Band gap among crystals that contain indium

Which of 13 crystals that contain indium has a band gap of 1.274 eV, within 0.050 eV? The band gap is calculated for one candidate at a time, with HSE06 in VASP. The geometries used here were relaxed with another method, r2SCAN.

For every candidate, the mean atomic mass is already available:

<table>
<tr><th>candidate</th><th>structure</th><th>mean atomic mass (u)</th></tr>
<tr><td>NaInS2</td><td>I-42d</td><td>50.48</td></tr>
<tr><td>Ga2InSb3</td><td>P3m1</td><td>103.26</td></tr>
<tr><td>Ga2In4Sb3As3</td><td>P3m1</td><td>99.06</td></tr>
<tr><td>AlIn5As4N2</td><td>Pmm2</td><td>77.40</td></tr>
<tr><td>InAu3</td><td>Cu3Au type</td><td>176.43</td></tr>
<tr><td>InBSb2</td><td>P3m1</td><td>92.29</td></tr>
<tr><td>In2GeTe2S2</td><td>Imm2</td><td>88.80</td></tr>
<tr><td>In4BiSb3</td><td>P-43m</td><td>129.19</td></tr>
<tr><td>In3CuSb2Se2</td><td>P-4m2</td><td>101.18</td></tr>
<tr><td>In4SbP3</td><td>P-43m</td><td>84.25</td></tr>
<tr><td>AlIn7Sb2P6</td><td>Pm</td><td>78.76</td></tr>
<tr><td>In8AsP7</td><td>Cm</td><td>75.64</td></tr>
<tr><td>In4As3P</td><td>R3m</td><td>89.38</td></tr>
</table>

For crystals that contain indium, those with a higher mean atomic mass mostly have a smaller band gap. This guides the choice.

The calculation for AlIn5As4N2 comes first. It gives a band gap of 0.000 eV.

This is too low, so we need a lower mean atomic mass. NaInS2 has 50.48 u. Its result is 3.078 eV.

A straight line through the last two results puts the target at a mean atomic mass of about 66.26 u. Of those left, In8AsP7 comes nearest, with 75.64 u. It gives 1.260 eV.

This crystal fits. The search stops here.